Tuning the maximum zone-centre phonon frequency without LO shift of AlGaSbAs (P3m1) by pressure

At which pressure does the maximum zone-centre phonon frequency without LO shift of AlGaSbAs (P3m1) equal 333.76 cm⁻¹, within 0.70 cm⁻¹? PBEsol calculations in GPAW are used to answer this. Runs are available at 0, 0.5, 1 and 1.5 GPa and at no intermediate or further settings.

At 0 GPa, the first calculation gives 324.49 cm⁻¹. The first run used a setting at one end of the available range, and the result was too low. Only settings on one side are therefore left, and 1 GPa was run next. It gave 332.00 cm⁻¹. The last step went in the right direction but not far enough, so the next run is at 1.5 GPa. It gives 335.63 cm⁻¹. The target of 333.76 cm⁻¹ lies between the results for 1 GPa and 1.5 GPa, which are neighbouring settings, but neither result is within the tolerance. The closest is 1 GPa, with 332.00 cm⁻¹. A straight line between the two results reaches the target at about 1.24 GPa.